Using PBE in VASP 6.6.1, we determine at which strain along [010] under uniaxial stress the density of TaNbCN (Pmm2) comes to 10.95 g/cm³, within 0.01 g/cm³. The data set covers the settings 0, +1, +2 and +3 % and no others.

At +1 %, the starting point, the result is 11.01 g/cm³.

The value so far is too high. Since stretching a crystal usually lowers its density, the next setting to try is +3 %, which gives 10.89 g/cm³.

The last two results, joined by a straight line, reach the target at about +2.0 %. Taking the nearest available setting, +2 %, gives 10.95 g/cm³.

Since this lies within the tolerance, the search is finished.